Which of 8 crystals of three elements has an effective electron mass of 0.38 mₑ? A deviation of up to 0.03 mₑ is accepted. The effective electron mass is computed with PBEsol in VASP, for one crystal after another. Earlier calculations provide the starting data. The table lists the band gap for each candidate.

```
candidate	band gap (eV)
ZrSi3O8 (Immm)	3.10
Ag2HgI4 (P-42m)	0.97
Si3SnC4 (Cm)	1.87
Hf2Sb2O7 (Fd-3m)	2.16
Zr3TiO8 (P-4m2)	2.29
MgSiO3 (Imm2)	4.56
MgGeN2 (P2_1/c)	2.41
NaCaAs (P4/nmm)	1.05
```

For crystals of three elements, earlier results show a trend. Where the band gap is larger, the effective electron mass is mostly larger. The choice of candidates follows this trend. The search starts with ZrSi3O8. The result is 0.89 mₑ. The value is too high. Si3SnC4 is calculated next, because its band gap of 1.87 eV is smaller. The result is 0.36 mₑ. The sought crystal has been found. No further candidates are checked.